Target volume per atom: a search through crystals of space group Pm that contain tin

Calculations with PBE in CP2K were run on 9 crystals of space group Pm that contain tin, one at a time, to find one whose volume per atom reached 15.849 Å³ within 0.500 Å³. Known beforehand, the mean atomic mass of each candidate is listed below.

| candidate | mean atomic mass (u) |
|---|---|
| HfSiGe3SnN8 | 46.8 |
| Si5Sn3 | 62.1 |
| SiGe4SnN8 | 39.2 |
| Ni3PdSi2Sn2 | 72.0 |
| In3CuAg2Sn2 | 107.6 |
| Hf2Ge3SnN8 | 57.5 |
| HfSiGe3SnAs8 | 81.6 |
| Si6GeSn2PbC6 | 47.4 |
| HfSiGe3SnP8 | 56.5 |

The next candidate was chosen using earlier results for crystals of space group Pm that contain tin, in which a higher mean atomic mass mostly came with a larger volume per atom.

The search began with In3CuAg2Sn2. Result: 23.758 Å³. The last result was above the target. Next was HfSiGe3SnAs8, chosen for its lower mean atomic mass of 81.6 u, and it gave 27.091 Å³. Contrary to the guide, HfSiGe3SnAs8 gave a result further from the target, which showed that the mean atomic mass was not all that counted. Search continued. Since the value was too high, the next candidate needed a lower mean atomic mass. SiGe4SnN8, at 39.2 u, was run and gave 13.184 Å³. Fitting a straight line to the last two results pointed to a mean atomic mass of about 47.3 u. Next was Si6GeSn2PbC6, with 47.4 u, the nearest available. Result: 16.147 Å³. The value fell within the tolerance, so the search ended with this crystal.